Target: an ionisation energy of 5.393 eV for InSiTe3 (single layer), within 0.020 eV. Calculations with PBEsol in PySCF search over biaxial strain in its plane. The geometries come from an earlier relaxation with HSE06. Runs can be made at -3, -1.5, 0, +1.5 and +3 % and at no other settings.

Starting at 0 % gives 5.264 eV. Too low so far. With a single run the direction is unknown, so +1.5 % is tried next: 5.362 eV. The step helped but fell short. A run further on, at +3 %, yields 5.449 eV. The search ends without a match. The target of 5.393 eV falls between the results for +1.5 % and +3 %, both outside tolerance. +1.5 % comes closest with 5.362 eV, and linear interpolation puts the target at about +2.0 %.